### Crystals of space group R3 that contain silicon: selection by elastic constant C33

Target: an elastic constant C33 of 332 GPa, within 7 GPa. Candidates: 9 crystals of space group R3 that contain silicon. Each is calculated in turn with PET-OMat-S, using UPET.

Each candidate's volume per atom, as found in earlier calculations, is given in the table.

```
candidate  volume per atom (Å³)
VCr3Si4                  12.403
Si6Ge7Sn                 22.868
Co3PtSi4                 11.807
SiGe                     21.944
Zr3Si3N8                 12.046
Ru4Si3Ge                 13.611
Co3PdSi4                 11.693
Fe4Si3Ge                 11.372
Al3Co4Si                 11.748
```

Since earlier results for crystals of space group R3 that contain silicon mostly pair a larger volume per atom with a lower elastic constant C33, the search is guided by the volume per atom.

The search starts with Zr3Si3N8, which gives 352 GPa. To lower the result, the next crystal has a larger volume per atom: Ru4Si3Ge, 13.611 Å³, giving 335 GPa. This matches the target of 332 GPa, so this crystal is the one sought. The search ends after two runs.